KF (rock salt): choosing the thickness of a film with (110) faces to reach a target electron affinity

The question here is at which thickness of a film with (110) faces the electron affinity of KF (rock salt) reaches 1.032 eV, within 0.004 eV. We answer it with LDA calculations in CP2K. We took the structures as relaxed with PBEsol and did not relax them again. The choice is limited to 3.8, 9.4, 15 and 20.6 Å. Runs at other settings are not possible.

Our starting point is 15 Å, which gives 1.043 eV. The result lies above the target, but a single run says nothing about the direction. A second run at 3.8 Å gives 1.141 eV. That took us further from the target, so the next run is at 20.6 Å instead, giving 1.034 eV. With this result inside the tolerance, the search is complete. It took three runs in total.